### Point defects in crystals that contain hafnium: search by defect formation energy

Target: a defect formation energy of 4.350 eV ± 0.300 eV, among 12 point defects in crystals that contain hafnium. Each defect formation energy is calculated individually with r2SCAN in the unnamed plane-wave code. Previous calculations provide the maximum shift of a host atom of every candidate, as listed below.

| candidate | crystal structure | defect | max. shift of a host atom (Å) |
|---|---|---|---|
| HfNbCN | R3m | Hf-on-Nb antisite, cell of 28 atoms | 0.061 |
| ZrHf2Ni4Sb4 | I-42m | Sb-on-Hf antisite, cell of 33 atoms | 0.071 |
| ZrHfN | Pmn2_1 | Hf vacancy, cell of 23 atoms | 0.131 |
| ZrHf2C3 | P-3m1 | C interstitial, cell of 25 atoms | 0.306 |
| ZrHfSO3 | Pmm2 | Hf-on-Zr antisite, cell of 24 atoms | 0.022 |
| Zr2HfTiO8 | C222 | O vacancy (next to 1 Hf, 1 Ti and 1 Zr), cell of 35 atoms | 0.102 |
| HfNiGe | half-Heusler | Ni interstitial, cell of 25 atoms | 0.074 |
| Ba3HfPb2O9 | P4/mmm | Hf-on-Ba antisite (site 2 of 2), cell of 30 atoms | 0.501 |
| HfSi4C5 | I-4 | C interstitial, cell of 41 atoms | 0.763 |
| Hf3InN4 | Pm-3m | Hf vacancy, cell of 63 atoms | 0.143 |
| ZrHfTaSe6 | – | Se vacancy (next to 1 Hf and 2 Zr), sheet, cell of 26 atoms | 0.483 |
| Sr2HfTiO6 | I4/m | Ti vacancy, cell of 39 atoms | 0.139 |

Previous results for point defects in crystals that contain hafnium show maximum shift of a host atom and defect formation energy rising together in most cases, with a larger maximum shift of a host atom usually paired with a higher defect formation energy. This guides the selection.

We start with the Sb-on-Hf antisite in ZrHf2Ni4Sb4. Its defect formation energy comes out as 3.401 eV.

Since the value is too low, we choose the Hf vacancy in ZrHfN, whose maximum shift of a host atom is larger at 0.131 Å. The result is 4.002 eV.

From a linear estimate, the target lies at a maximum shift of a host atom of about 0.166 Å. Among the candidates left, the Hf vacancy in Hf3InN4 is closest with 0.143 Å, giving 0.839 eV.

The Hf vacancy in Hf3InN4 goes against the rule of thumb: its result is further from the target, so other factors besides the maximum shift of a host atom matter. Since the value is too low, we choose the C interstitial in ZrHf2C3, whose maximum shift of a host atom is larger at 0.306 Å. The result is 4.246 eV.

This crystal matches the target of 4.350 eV, and the search ends after four runs.